**Finding a crystal with a given volume per atom among crystals that contain arsenic**

In this exercise, we search 11 crystals that contain arsenic for one with a volume per atom of 10.706 Å³, to within 0.500 Å³. Each candidate is calculated separately with PBEsol in the unnamed plane-wave code.

The table below lists the mean atomic mass of each candidate, which is already known.

| candidate | structure | mean atomic mass (u) |
|---|---|---|
| TaMoAs4 | P2/m | 96 |
| NaZnAs | P4/nmm | 54 |
| Ga6Sb2AsP3 | P3m1 | 69 |
| Al3As2P | Imm2 | 44 |
| CdSnAsP | Cc | 84 |
| AlGa5As2P4 | Cm | 54 |
| GaIn2Sb2As | Imm2 | 103 |
| Ga6AsPN4 | P3m1 | 48 |
| Ca2AsH3O6 | P-62m | 21 |
| Al3InAsP3 | Cm | 45 |
| YInAsN | P3m1 | 73 |

For crystals that contain arsenic, a higher mean atomic mass mostly goes with a larger volume per atom, according to earlier results. This helps us decide which candidate to try. We start with Ga6AsPN4. Its volume per atom is 14.290 Å³. We need a lower result, which points to a lower mean atomic mass. Ca2AsH3O6, with 21 u, gives 10.660 Å³. This is within the tolerance, so this crystal is the one we were looking for.